To find the strain along [1-100] under uniaxial stress at which WMoSe2S2 (P-6m2) attains a volume per atom of 18.74 Å³, within 0.01 Å³, we performed a series of PET-OMat-S+D3(BJ) calculations with UPET 0.3.1. Since runs are possible only at -0.5, 0, +0.5 and +1 %, the answer is restricted to these values.

The search started from 0 %, which gives a value of 18.63 Å³.

It is known that stretching a crystal usually gives it more volume. As the current result was too low, this pointed to +1 % as the next setting, and the run there gave 18.74 Å³.

This value lies within the tolerance, so the search was complete after two runs.